Task: among 11 crystals that contain potassium, find one with a minimum direct gap of 12.2 eV, within 0.4 eV. The minimum direct gap is calculated one candidate at a time with GLLB-SC in GPAW. All crystals were relaxed with PBE first. The mean atomic mass is already known for every candidate:

```json
[
  {"candidate": "KBrO3 (R3m)", "mean atomic mass (u)": 33.4},
  {"candidate": "K4ZnP2 (R-3m)", "mean atomic mass (u)": 40.5},
  {"candidate": "K2NaAlF6 (Fm-3m)", "mean atomic mass (u)": 24.2},
  {"candidate": "KAgIBr (R3m)", "mean atomic mass (u)": 88.4},
  {"candidate": "Cs2KInF6 (Fm-3m)", "mean atomic mass (u)": 53.4},
  {"candidate": "KSrHfBiO6 (F-43m)", "mean atomic mass (u)": 61.0},
  {"candidate": "KNa2S3 (Amm2)", "mean atomic mass (u)": 30.2},
  {"candidate": "KClO4 (F-43m)", "mean atomic mass (u)": 23.1},
  {"candidate": "KSrTiBiO6 (F-43m)", "mean atomic mass (u)": 48.0},
  {"candidate": "KNaF2 (R-3m)", "mean atomic mass (u)": 25.0},
  {"candidate": "KNbO3 (R3m)", "mean atomic mass (u)": 36.0}
]
```

In earlier results on crystals that contain potassium, mean atomic masses and minimum direct gaps mostly move in opposite directions: a higher mean atomic mass, a smaller minimum direct gap. That guides the choice. K2NaAlF6 comes first, with a minimum direct gap of 12.8 eV. To bring the value down, the next candidate has a higher mean atomic mass: KNaF2 (25.0 u). It returns 12.1 eV. This is the crystal that was looked for.